Target: a shear modulus of 71.7 GPa, within 3.0 GPa, for one of 16 crystals of space group P2_1/c. Calculations are done one at a time with MACE-MPA-0 in MACE.

Listed here: volume per atom for every candidate, taken from earlier calculations.

| candidate | volume per atom (Å³) |
|---|---|
| Y2Si2O7 | 13.32 |
| SrMgO4 | 12.54 |
| TiIrO4 | 10.09 |
| La2LuYO6 | 15.06 |
| YScAl2O6 | 11.53 |
| La2YScO6 | 14.51 |
| TiWO4 | 11.55 |
| MgSc2GeO6 | 10.34 |
| CaLa2ZrO6 | 14.90 |
| HfGeO4 | 11.12 |
| YTaO4 | 13.48 |
| La2Te2BrCl | 29.65 |
| FeTeS | 16.50 |
| VInSe4 | 22.39 |
| CaMg2WO6 | 12.00 |
| ScNbO4 | 11.26 |

For crystals of space group P2_1/c, earlier results link a larger volume per atom with a lower shear modulus in most cases. Candidates are picked with this in mind.

First candidate: SrMgO4, with a shear modulus of 36.5 GPa.

To bring the value up, TiIrO4 is chosen (volume per atom 10.09 Å³, smaller). Result: 98.5 GPa.

On a linear estimate, the required volume per atom is about 11.15 Å³. The nearest remaining crystal, HfGeO4 with 11.12 Å³, gives 98.1 GPa.

To bring the value down, TiWO4 is chosen (volume per atom 11.55 Å³, larger). Result: 71.7 GPa.

This crystal fits the target, and the search ends after four runs.